# Exercise: screening crystals that contain europium by maximum atomic spin moment

The task is to find, among 12 crystals that contain europium, one whose maximum atomic spin moment is 6.538 μB to within 0.010 μB. Each candidate is calculated in turn with PBE in the unnamed plane-wave code.

Before the search, we gather the volume per atom of each candidate from earlier calculations into a table.

\begin{tabular}{lrr}
\hline
candidate & structure & volume per atom (Å³) \\
\hline
Eu3CoO4 & Pm-3m & 14.81 \\
BaEuO2 & P4/mmm & 19.12 \\
Sr3EuSi8 & R32 & 23.19 \\
Eu4HgSnS6 & P-3m1 & 25.33 \\
Ba3EuO4 & Pm-3m & 20.46 \\
Eu3CdO4 & Pm-3m & 16.00 \\
Eu3BiP & P-6m2 & 39.60 \\
EuCdTeS & R3m & 27.92 \\
EuOs4Sb12 & Im-3 & 24.69 \\
Eu2TeS & P4/mmm & 30.37 \\
EuPd2As2 & P4/mmm & 19.90 \\
NaEuInHg & P4/nmm & 28.16 \\
\hline
\end{tabular}

We can be guided by a trend seen before in crystals that contain europium: those with a larger volume per atom mostly have a larger maximum atomic spin moment.

We start with NaEuInHg. The calculation gives 6.816 μB. The result is above the target. The next candidate should have a smaller volume per atom, so we take Eu3CoO4 (14.81 Å³) and obtain 6.405 μB. Drawing a straight line through the last two points, we expect the target near a volume per atom of 19.13 Å³. The closest remaining candidate is BaEuO2, at 19.12 Å³, which yields 6.683 μB. The linear estimate from the last two results is a volume per atom of about 16.87 Å³. We take Eu3CdO4, whose volume per atom of 16.00 Å³ is nearest, and obtain 6.537 μB. This is the crystal we were looking for, so the search ends after four runs.